Dependence of the band gap of NaLiMg2F6 (Amm2) on biaxial strain in the (100) plane

The search described here concerns the biaxial strain in the (100) plane at which the band gap of NaLiMg2F6 (Amm2) attains 9.18 eV, allowing a deviation of 0.03 eV. It relies on calculations with HSE06@PBE, run in GPAW 26.7.0. The crystal structures used in these calculations had previously been relaxed with r2SCAN. For this purpose, computations are limited to the values -2, -1, 0, +1 and +2 %.

A first calculation is carried out at -2 % and returns 9.69 eV. Because the initial run employed an extreme setting and its result exceeded the target, the search can continue in one direction only. The setting -1 % is taken next and yields 9.57 eV. Drawing a straight line through the two most recent runs gives an estimate of about +2.3 %. Of the available settings, +2 % lies nearest, and the run there gives 9.18 eV. This value lies within the tolerance, and the search concludes.